Which of 10 films that contain tellurium has an electron affinity of 2.940 eV, within 0.050 eV? I calculate the electron affinity one candidate at a time with PBE in VASP. The geometries come from an earlier relaxation with PBEsol. Earlier calculations supply the following band gaps for the candidates.

```
candidate        crystal structure    film  band gap (eV)
AlInTeC(11-20)                 R3m   7.7 Å            1.0
LaSbTe(100)                 P4/nmm   8.7 Å            0.1
ZnTe(110)              zinc blende   4.3 Å            2.3
ZnCdHgTe3(010)                Imm2   4.5 Å            1.6
TlMo3Te3(0001)              P6_3/m   9.1 Å            0.2
KAgTe(100)                  P4/nmm  14.2 Å            0.9
GeTe(001)                rock salt   4.3 Å            0.4
ZnCdTeSe(11-20)               P3m1   8.6 Å            1.7
LiAuTe4(010)                  P2/c  13.1 Å            0.5
HgTe(110)              zinc blende  14.0 Å            0.3
```

I rely on a trend from earlier results for films that contain tellurium: those whose band gap is larger mostly have an electron affinity that is smaller. The first candidate is ZnCdHgTe3(010), and its electron affinity comes out as 3.538 eV. That is too high, so I turn to a crystal with a larger band gap: ZnTe(110), at 2.3 eV. It gives 2.953 eV. This crystal meets the target, which ends the search after two runs.